The aim is to find which of 14 crystals that contain potassium has a formation energy of −0.657 eV/atom, within 0.100 eV/atom. The formation energy is calculated for one candidate at a time, with PBEsol in SIESTA.

The table below lists the volume per atom for each candidate. The values come from earlier calculations.

```
candidate	structure	volume per atom (Å³)
KAuO2	Cmcm	19.187
K5Ca2P3	I4/mmm	30.477
K3NbO8	I-42m	14.842
K2TaNbO6	P4/mmm	12.690
CsKICl	P4/mmm	44.545
KAu3Se2	P-3m1	25.929
K2NbAuO4	P-6m2	16.837
KPb2	cubic Laves	35.115
KCu4O3	P4/mmm	13.231
KPbSb	P4/nmm	37.955
K2TaNbO6	Pm	12.712
KNbO3	Amm2	12.820
KMgSb	P4/nmm	31.257
KNaNb2O6	P4/mmm	12.522
```

Among crystals that contain potassium, a larger volume per atom mostly goes with a higher formation energy, as earlier results show. The search uses this to choose the next candidate. The first candidate is K2NbAuO4. Its formation energy comes out as −1.611 eV/atom. Being below the target, this calls for a candidate with a larger volume per atom. K5Ca2P3, at 30.477 Å³, gives −0.605 eV/atom. With this result, the target of −0.657 eV/atom is met within the tolerance. The crystal sought has thus been found.